Search for the thickness of a film with (11-20) faces that gives In4AsP3 (P3m1) a target ionisation energy

The question is at which thickness of a film with (11-20) faces the ionisation energy of In4AsP3 (P3m1) reaches 5.155 eV, within 0.020 eV. Calculations with SOGGA in VASP answer it. The geometries come from a prior relaxation with HSE06. Calculations can be performed at 4.2, 6.3, 8.4 and 10.5 Å and at no other setting.

At 6.3 Å, the first run gives 5.367 eV. This value is too high. One run does not show which way to go. A second run is therefore made at 8.4 Å. It gives 5.239 eV. The last change helped but fell short. The next setting, 10.5 Å, lies further in the same direction. It gives 5.148 eV. This matches the target of 5.155 eV closely enough. The search ends.